### Selecting from crystals of space group P3m1 by lattice thermal conductivity at 300 K

Target: a lattice thermal conductivity at 300 K of 10.44 W/(m K), within 2.00 W/(m K). Candidates: 13 crystals of space group P3m1. Method: PET-OMAD-S in UPET, one candidate per run. The table lists the Debye temperature of each candidate, taken from earlier calculations.

```
candidate,elastic Debye temperature (K)
MgBeCdS3,303.24
ZnCdO2,288.03
ScAlInN3,675.68
Cd2HgTe3,140.00
HgZnTe2,159.93
ZrGeC2,411.23
AlIn2As3,259.46
AlGa3P4,416.64
AlGa2N3,663.70
InCuSe2,207.26
AlIn2Sb3,220.15
GaAlAs2,329.40
MgCdSeS,214.23
```

For crystals of space group P3m1, Debye temperature and lattice thermal conductivity at 300 K mostly rise together in earlier results. A higher Debye temperature therefore suggests a higher lattice thermal conductivity at 300 K.

First, ZrGeC2: the lattice thermal conductivity at 300 K is 39.27 W/(m K).

Too high, so a crystal with a lower Debye temperature is tried: AlIn2As3, at 259.46 K, which gives 13.70 W/(m K).

A linear estimate from the last two results points to a Debye temperature near 240.11 K. The closest remaining candidate is AlIn2Sb3 (220.15 K). Its result is 9.66 W/(m K).

The tolerance is met. The search is complete after three runs.